A series of PBEsol calculations in GPAW was undertaken to establish the share of Te replaced by Se at which the volume per atom of Te (P3_121) lies within 0.4 Å³ of 25.3 Å³. Runs are possible at 0, 16.7, 66.7, 83.3 and 100 % and at no other settings.

The initial run was made at 0 % and produced 31.7 Å³. The first run used the setting at one end of the range, and its value came out too high. That leaves only the settings on one side, so 16.7 % is tried next. It gives 30.3 Å³. A straight line through the last two runs reaches the target at about 76 %. The nearest available setting is 83.3 %, which gave 25.1 Å³. The result is within the tolerance, so no further runs are required.

A summary of every run described above follows, listed in the order in which the runs were completed.

<table>
<tr><th>share replaced (%)</th><th>volume per atom (Å³)</th></tr>
<tr><td>0</td><td>31.7</td></tr>
<tr><td>16.7</td><td>30.3</td></tr>
<tr><td>83.3</td><td>25.1</td></tr>
</table>